At which biaxial strain in the (0001) plane does the mean nearest-neighbour distance of TaNbC2 (P-6m2) come to 2.13 Å, to within 0.01 Å? Calculations with SevenNet-l3i5 in SevenNet 0.13.0 are used to find out. Permitted settings for the runs: -0.8, 0, +0.8 and +1.6 %.

The first run, at 0 %, gives 2.15 Å. Stretching a crystal usually moves its atoms apart, and the value so far is too high. The next run accordingly uses -0.8 % and yields 2.13 Å. The deviation from the target is within the tolerance, which ends the search.